At which biaxial strain in its plane does the maximum zone-centre phonon frequency without LO shift of SnSe2 (single layer) reach 248 cm⁻¹, within 2 cm⁻¹? Calculations with PBE in VASP 6.6.1 answer this. The available settings are limited to -1.5, 0, +1.5 and +3 %.

Starting at 0 % gives 253 cm⁻¹. Too high, with no direction known from one run. A second run at +1.5 % yields 245 cm⁻¹. No setting meets the tolerance. The target of 248 cm⁻¹ lies between the results for the neighbouring settings 0 % and +1.5 %, but neither is close enough. The closer is +1.5 %, with 245 cm⁻¹. A straight line between the two reaches the target at about +0.9 %.